# Search over biaxial strain in the (10-10) plane for a target density of Ti3TaAl2C2 (P3m1)

The density of Ti3TaAl2C2 (P3m1) was to be brought to 5.85 g/cm³, within 0.01 g/cm³, by choice of the biaxial strain in the (10-10) plane. The runs used r2SCAN in GPAW. No runs were possible between or beyond the listed settings, which were -0.75, 0, +0.75 and +1.5 %.

The run at 0 % came first and gave 5.99 g/cm³.

The result up to this point was too high, and stretching a crystal usually lowers its density. The search therefore went on with +1.5 %, which gave 5.85 g/cm³.

This was within the tolerance, and the search ended after two runs.